The task is to find the strain along [100] under uniaxial stress at which In2TeSe (Cm) has a minimum direct gap of 0.208 eV, to within 0.006 eV, using calculations with PBE+D3(BJ) in VASP. Keep in mind that runs are available only at -2.4, -1.6, -0.8 and 0 %, so the answer has to be one of these values.

As a starting point we take −2.4 %, and the result is 0.336 eV. Since the first run already sat at an end of the range and came out too high, the search can only move the other way. −1.6 % gives 0.295 eV. A straight line through the last two runs reaches the target at about +0.10 %. The nearest available setting is 0 %, and it gives 0.210 eV. This lies within the tolerance of the target, so the search ends here.

The runs discussed so far are summarised below, in the sequence in which they were performed.

| strain (%) | minimum direct gap (eV) |
|---|---|
| −2.4 | 0.336 |
| −1.6 | 0.295 |
| 0 | 0.210 |